AlN (wurtzite): the pressure that gives a chosen maximum zone-centre phonon frequency without LO shift

This section asks which pressure gives AlN (wurtzite) a maximum zone-centre phonon frequency without LO shift of 749.48 cm⁻¹, within 2.00 cm⁻¹, and answers it with PBEsol calculations in Quantum ESPRESSO. Calculations can be done at 0, 2, 4 and 8 GPa and at no other setting.

A first calculation at 0 GPa yields 718.08 cm⁻¹. A value that is too low at the outermost setting leaves a single direction open. The search therefore continues with 4 GPa and obtains 733.35 cm⁻¹. A linear estimate from the last two runs puts the target at about 8.2 GPa. The nearest available setting, 8 GPa, gives 748.60 cm⁻¹. This is within the tolerance, and the search ends.

All runs described in this section are collected in the following table in the order they were carried out.

| pressure (GPa) | max. phonon at Γ, no LO shift (cm⁻¹) |
|---|---|
| 0 | 718.08 |
| 4 | 733.35 |
| 8 | 748.60 |